### Finding the share of Pt replaced by Ni that gives AuPdPt2 (Pmm2) the wanted maximum atomic spin moment

To find out which share of Pt replaced by Ni brought the maximum atomic spin moment of AuPdPt2 (Pmm2) to 0.807 μB (within 0.006 μB), I did a series of calculations in SIESTA with revPBE. The structures were not relaxed in these runs, as that had already been done with PBE. I was limited to runs at 25, 50, 75 and 100 %, so no intermediate settings were tried.

The first run, at 75 %, gave 0.749 μB. The result fell short of the target, and I did not yet know which way to go, so I ran 50 % next to find out. It gave 0.804 μB. The result was within the tolerance, which ended the search after two runs.